The aim is to find the biaxial strain in the (0001) plane at which Ta4MnS8 (P6_3/mmc) has a mean nearest-neighbour distance of 2.481 Å, within 0.001 Å. The runs use CHGNet 0.3.0 in the chgnet package. Runs can be made at -1.2, 0, +1.2 and +2.4 % only.

A first calculation at +2.4 % yields 2.490 Å. So far the value was too high. The search moved to +1.2 % because stretching a crystal usually moves its atoms apart. This run gave 2.485 Å.

The last two runs define a straight line. It meets the target at about +0.2 %. The next run is at 0 %, the nearest setting. The result is 2.482 Å. The result lies within the tolerance. No further runs were needed.